My aim was a crystal with a formation energy of -1.242 eV/atom, within 0.060 eV/atom, chosen from 9 crystals that contain vanadium. I calculated each candidate's formation energy in turn with HSE06 in the unnamed plane-wave code.

Earlier calculations already give the mean nearest-neighbour distance of each candidate, and I have collected them in the table below.

```json
[
  {"candidate": "V2FeW", "structure": "Heusler", "mean nearest-neighbour distance (Å)": 2.559},
  {"candidate": "V2FeMo", "structure": "Heusler", "mean nearest-neighbour distance (Å)": 2.546},
  {"candidate": "Zr3VC4", "structure": "Cmmm", "mean nearest-neighbour distance (Å)": 2.232},
  {"candidate": "VRu", "structure": "CsCl type", "mean nearest-neighbour distance (Å)": 2.571},
  {"candidate": "Nb4V2C3", "structure": "P-3m1", "mean nearest-neighbour distance (Å)": 2.114},
  {"candidate": "Lu2VBiO8", "structure": "I-4", "mean nearest-neighbour distance (Å)": 1.921},
  {"candidate": "V4C3O", "structure": "Cmmm", "mean nearest-neighbour distance (Å)": 2.007},
  {"candidate": "Ta2VN3", "structure": "R32", "mean nearest-neighbour distance (Å)": 2.156},
  {"candidate": "Ta2NbVN4", "structure": "Pmm2", "mean nearest-neighbour distance (Å)": 2.159}
]
```

To pick the next candidate, I leaned on a pattern seen in earlier results for crystals that contain vanadium: where the mean nearest-neighbour distance is larger, the formation energy is mostly higher as well.

I began with Lu2VBiO8 and got -2.501 eV/atom.

Since the value is too low, I chose Zr3VC4, with a mean nearest-neighbour distance of 2.232 Å, which is larger. The result is -0.785 eV/atom.

The linear estimate from the last two results is a mean nearest-neighbour distance of about 2.149 Å. Ta2VN3, with 2.156 Å, is nearest among those left and gives -1.287 eV/atom.

That value is what I was looking for, so the search ends with this crystal.